At what pressure does the volume per atom of BaSrHfTiO6 (F-43m) come to 12.88 Å³, to within 0.06 Å³? I looked for it with CHGNet 0.3.0, run in the chgnet package. The settings available to me are 0, 5, 10, 15 and 20 GPa, and nothing in between.

Starting at 0 GPa, I got 13.60 Å³. Right now the value is too high. Since pressure lowers the volume per atom, I moved to 5 GPa. The value there is 13.20 Å³. From the last two runs, a linear estimate gives about 9.0 GPa. The closest available choice is 10 GPa. The result there is 12.87 Å³. That is close enough to the target of 12.88 Å³, and I stopped there.

Here are all the runs, in the order I made them.

| pressure (GPa) | volume per atom (Å³) |
|---|---|
| 0 | 13.60 |
| 5 | 13.20 |
| 10 | 12.87 |